Picking one of the crystals that contain cadmium by its minimum direct gap

The target was a minimum direct gap of 0.31 eV, within 0.07 eV, and the candidates were 12 crystals that contain cadmium. I calculated them one at a time with PBEsol in the unnamed code. I started from the mean nearest-neighbour distance values that earlier calculations had produced for the candidates:

| candidate | structure | mean nearest-neighbour distance (Å) |
|---|---|---|
| CdS | P3_121 | 2.5397 |
| CdCuAgSiTe4 | I-4 | 2.5991 |
| ZnCd2Se3 | Cc | 2.5051 |
| Zn2CdS3 | P6_3mc | 2.3497 |
| MgCd2S3 | Cmc2_1 | 2.4710 |
| MgCdO2 | P4/mmm | 2.2582 |
| ZnCdSe2 | R3m | 2.4887 |
| Cd2TeSe | R3m | 2.6780 |
| Sr2CdWO6 | Imm2 | 2.0727 |
| MgCd5S6 | P3m1 | 2.5023 |
| Zn2Cd2Te3Se | C2 | 2.5730 |
| Cd4Te3Se | Pm | 2.7231 |

In earlier results for crystals that contain cadmium, the minimum direct gap was mostly smaller when the mean nearest-neighbour distance was larger, which I used to pick the next candidate. The first candidate was ZnCd2Se3, and its minimum direct gap came out as 0.66 eV. The result was above the target, so the next candidate needed a larger mean nearest-neighbour distance. I chose Zn2Cd2Te3Se (2.5730 Å), which gave 0.77 eV. The step to Zn2Cd2Te3Se led away from the target, against expectation, so the mean nearest-neighbour distance did not tell the whole story. The search continued. Since the value was too high, I went for Cd2TeSe, with a larger mean nearest-neighbour distance of 2.6780 Å. It came out at 0.15 eV. From a linear estimate based on the last two results, the target corresponded to a mean nearest-neighbour distance of roughly 2.6509 Å. The closest remaining candidate was CdCuAgSiTe4, at 2.5991 Å, which gave 0.27 eV. Since that was close enough to 0.31 eV, this crystal was the one sought.